Task: set the biaxial strain in the (100) plane so that the band gap of MgZnO2 (P-4m2) is 2.468 eV, within 0.001 eV. Method: SCAN. Program: VASP 6.6.1. The choice of setting is limited to -2, -1, 0, +1 and +2 %.

At +2 %, the first run gives 2.298 eV. Run 1 was at an end of the available range. The value was too low. The search continues on the one remaining side. Setting +1 % gives 2.384 eV.

The last two runs define a straight line. It meets the target near 0.0 %. The closest setting is 0 %, which gives 2.461 eV. Not far enough yet. Going further, to -1 %, gives 2.468 eV. This lies within the tolerance. The search is complete after four runs.